# Search among crystals of space group P4/mmm for a target maximum zone-centre phonon frequency without LO shift

Which of 11 crystals of space group P4/mmm has a maximum zone-centre phonon frequency without LO shift of 216 cm⁻¹, within 20 cm⁻¹? The maximum zone-centre phonon frequency without LO shift is calculated with PBEsol in VASP, one candidate at a time.

Earlier calculations provide the mean nearest-neighbour distance for all candidates, as shown here.

```
candidate,mean nearest-neighbour distance (Å)
RbIBr2,2.88
Ga2PtRh,2.63
Mg3Ag2P2S,2.63
RbScHf2O6,2.11
NiAuSi4,2.40
NbAlPb2O6,2.08
NiSi,2.45
BaLi4Se2I2,2.73
Ti3AlRu2,2.64
Ni4PtSi5,2.45
CaCuO2,2.05
```

Within crystals of space group P4/mmm, earlier data link a larger mean nearest-neighbour distance with a lower maximum zone-centre phonon frequency without LO shift in most cases. This guides the choice, and the rule is not applied beyond crystals of space group P4/mmm.

A first calculation for RbScHf2O6 yields 696 cm⁻¹. Above target, so a larger mean nearest-neighbour distance is needed. RbIBr2, at 2.88 Å, gives 224 cm⁻¹. With this result the crystal meets the target of 216 cm⁻¹, after two runs in all.